The question here is at which biaxial strain in the (001) plane the volume per atom of Ga4SbAsP2 (Cm) reaches 22.356 Å³, within 0.070 Å³, and calculations with PBEsol in VASP are used to answer it. At our disposal are runs at the settings -2.4, -1.2, 0, +1.2 and +2.4 % and at no others, and it is within this set that the answer has to be found.

Starting at 0 %, one obtains 22.671 Å³. It is known that stretching a crystal usually gives it more volume. With the current value too high, this fixes the side on which the search must continue, and the run with -1.2 % returned 22.323 Å³. This lies within the tolerance, and the search ends here. The setting that gives exactly 22.356 Å³ lies, by interpolation between the runs, at about -1.09 %.